At which biaxial strain in the (0001) plane does the density of MnAg2SiO4 (P-3m1) reach 5.51 g/cm³, within 0.02 g/cm³? We answer this with PBE+D3(BJ) calculations in VASP 6.6.1. We can run the calculations only at 0, +1.5, +3 and +4.5 %.

We begin with 0 %, which gives 5.88 g/cm³. With the value too high, we turn to +3 %, because stretching a crystal usually lowers its density. This run gives 5.62 g/cm³. A straight line through the last two points meets the target at roughly +4.3 %. At +4.5 %, the nearest setting, we get 5.51 g/cm³. That is within the tolerance, so no further runs are needed.